## The surface energy across films that contain gold and how to hit a target

Using LAMMPS with EAM, we calculate the surface energy of 9 films that contain gold one at a time until one comes within 0.020 J/m² of 0.898 J/m².

Earlier calculations give the mean nearest-neighbour distance of each candidate, as listed below.

```
candidate      crystal structure    film  mean nearest-neighbour distance (Å)
Mg5Au(10-10)                 R32   4.6 Å                               2.9616
AgAu2Pt3(100)                 C2   7.0 Å                               2.7005
AgAu4(10-11)                R-3m   7.4 Å                               2.7456
NiAu2Pd(110)              P4/mmm   4.1 Å                               2.5991
AuPd(11-20)                 R-3m  10.1 Å                               2.7121
Zr4CoAu(100)                I422  10.0 Å                               2.7607
Ag2Au3(001)                 Immm  21.5 Å                               2.8169
AgAu3(111)            Cu3Au type   4.7 Å                               2.7345
Ag5Au4(110)               I4/mmm  12.2 Å                               2.8006
```

Looking at earlier results for films that contain gold, a larger mean nearest-neighbour distance usually comes with a lower surface energy. The search makes use of this.

The first candidate is AgAu2Pt3(100), with a surface energy of 1.385 J/m².

Since the result is above the target, the next candidate should have a larger mean nearest-neighbour distance. We pick Ag2Au3(001) (2.8169 Å), which gives 0.904 J/m².

The result of 0.904 J/m² for Ag2Au3(001) is close enough to 0.898 J/m², so we stop here after two runs.